Which of these 11 crystals of space group P-6m2 has an elastic constant C33 of 246.42 GPa, within 10.00 GPa? I answered this with PET-OMat-S calculations in UPET, one candidate after another.

The volume per atom of each candidate is known from earlier calculations:

```
candidate    volume per atom (Å³)
FeNiIr2                      12.8
Cr2BiSb                      21.8
ScTaSbP                      20.0
Cu2SnBi                      20.6
Fe6Si3GeSn2                  14.5
Ni4HgGe                      13.1
ScGaIn2O6                    12.6
TiNbN2                       10.5
Al7Co                        15.4
CoCuSn2                      18.2
MgHfCu2O4                    12.3
```

In earlier results for crystals of space group P-6m2, the volume per atom and the elastic constant C33 mostly move in opposite directions, with a larger volume per atom usually meaning a lower elastic constant C33. This guides my choice. Starting with TiNbN2, I obtain an elastic constant C33 of 695.35 GPa. Too high, so I move to a larger volume per atom and pick ScTaSbP (20.0 Å³). The result is 151.65 GPa. Going by a straight line through the last two results, the target lies near a volume per atom of 18.3 Å³. The closest remaining candidate is CoCuSn2, at 18.2 Å³, which gives 138.72 GPa. With CoCuSn2 the value went the wrong way, contrary to the rule of thumb. The volume per atom alone does not decide it, and I go on. To bring the value up I go to a smaller volume per atom: Al7Co at 15.4 Å³ gives 114.41 GPa. The rule of thumb fails for Al7Co: the result moved away from the target. Clearly the volume per atom is not all that matters. I keep searching. To bring the value up I go to a smaller volume per atom: ScGaIn2O6 at 12.6 Å³ gives 240.77 GPa. So this is the one, found after five runs.